Screening crystals of two elements for a target value of the mean nearest-neighbour distance

Among 14 crystals of two elements, one is sought whose mean nearest-neighbour distance equals 2.752 Å within 0.040 Å. The candidates are calculated one after the other with PET-OMat-S in UPET 0.3.1.

For each candidate, the already known mean atomic mass is listed below.

```
candidate  structure  mean atomic mass (u)
FeSi2         I4/mcm                  37.3
LaH2          rutile                  47.0
FeB             Pnma                  33.3
TbAl4           Imma                  53.4
TaO2          I4_1/a                  71.0
Zr3N4           R-3m                  47.1
RuAs            Pnma                  88.0
Bi3Sb             Pm                 187.2
TiAl            Pmmm                  37.4
MgH2            Pbcn                   8.8
AgTe3          Im-3m                 122.7
V3Sb           Pm-3n                  68.6
Zn8Co5         I-43m                  62.9
In2Pd3          R-3m                 109.8
```

Among crystals of two elements, a higher mean atomic mass has in earlier results mostly gone with a larger mean nearest-neighbour distance, and the search is guided accordingly.

For FeSi2, the first candidate, the calculation gives 2.415 Å.

To raise the result, the search moves to a higher mean atomic mass: TaO2, with 71.0 u, gives 2.001 Å.

For TaO2, the result moved in the wrong direction, which shows that the mean atomic mass is not the sole guide. The search is continued. To raise the result, the search moves to a higher mean atomic mass: Bi3Sb, with 187.2 u, gives 3.052 Å.

The value is too high. Taking AgTe3 next, whose mean atomic mass is 122.7 u and thus lower, gives 3.066 Å.

Against the rule of thumb, the result for AgTe3 lies further from the target. Evidently the mean atomic mass does not account for everything, and the search goes on. To lower the result, the search moves to a lower mean atomic mass: RuAs, with 88.0 u, gives 2.455 Å.

The last two results, joined by a straight line, point to a mean atomic mass of about 104.9 u. The nearest candidate left is In2Pd3 (109.8 u), which gives 2.737 Å.

This lies within the tolerance, and the crystal is accordingly the one sought.